We want to find the share of Pt replaced by Pd at which ZnAlPt6 (P4/mmm) has a density of 10.0 g/cm³, give or take 0.4 g/cm³. The runs use PET-OMat-S in UPET. The set of settings that can be run is fixed to 0, 16.7, 41.7, 83.3 and 100 %.

Running at 0 % first, we obtain 17.4 g/cm³. With the first run at the end of the range already too high, every remaining candidate lies on one side. The workflow picks 16.7 % and obtains 16.2 g/cm³. We keep going the same way, now to 41.7 %, since the last step did not reach the target. The result is 14.4 g/cm³. We are getting closer but are not there yet, so we continue to 83.3 % and obtain 11.4 g/cm³. That moved in the right direction, though not far enough. The next run is at 100 %, further on, and gives 10.2 g/cm³. Since the value is within the tolerance, the workflow stops at this point.